We look for a crystal among 12 crystals that contain bismuth whose maximum zone-centre phonon frequency without LO shift is 344.8 cm⁻¹, to within 20.0 cm⁻¹. Candidates are calculated one by one with PET-OMat-S in UPET.

Earlier calculations provide the volume per atom for all candidates. They are collected here.

| candidate | volume per atom (Å³) |
|---|---|
| MnRhBiAs (P3m1) | 19.6 |
| Lu2BiSb (R-3m) | 29.4 |
| Ga3InBi2N6 (P31m) | 15.3 |
| InAuBi (half-Heusler) | 27.4 |
| MgSnBiP (I2_12_12_1) | 31.2 |
| In4BiSb2P (Pmm2) | 34.7 |
| Sc2FeBiO6 (Cm) | 18.0 |
| Nb2BiAsS4 (P-3m1) | 20.9 |
| Ga3Ge2BiS8 (C222) | 20.8 |
| K2NbBiO6 (P4/mmm) | 14.4 |
| Bi3N5 (Imm2) | 15.6 |
| TiNiBi2S6 (R3) | 21.6 |

In earlier results for crystals that contain bismuth, the maximum zone-centre phonon frequency without LO shift was mostly lower when the volume per atom was larger. The next candidate is chosen with this in mind.

Starting with MgSnBiP, we obtain 323.0 cm⁻¹. The value lies below the target. The next candidate, Lu2BiSb, has a smaller volume per atom of 29.4 Å³ and yields 125.7 cm⁻¹. Lu2BiSb moves the result away from the target, against what its volume per atom would suggest. The search continues with this in mind. Since the value falls short of the target, TiNiBi2S6 was taken next because of its smaller volume per atom of 21.6 Å³. The result is 333.8 cm⁻¹. That matches the target of 344.8 cm⁻¹, so this crystal is the one sought.